## Strain along [001] under uniaxial stress and the minimum direct gap of ScGaO3 (Pnma)

At which strain along [001] under uniaxial stress does the minimum direct gap of ScGaO3 (Pnma) reach 3.978 eV, within 0.009 eV? Calculations with PBE in VASP answer this. The available settings are -1.5, -0.75, 0, +0.75 and +1.5 %. No others can be used.

A first run at 0 % gives 4.026 eV. This value is too high. With only one run, the direction is open. A second run at -1.5 % gives 4.112 eV.

The last two runs suggest, on a straight line, about +0.84 %. So the next run is at +0.75 %, the nearest setting. It gives 3.979 eV. The value falls within the tolerance. The search took three runs in all.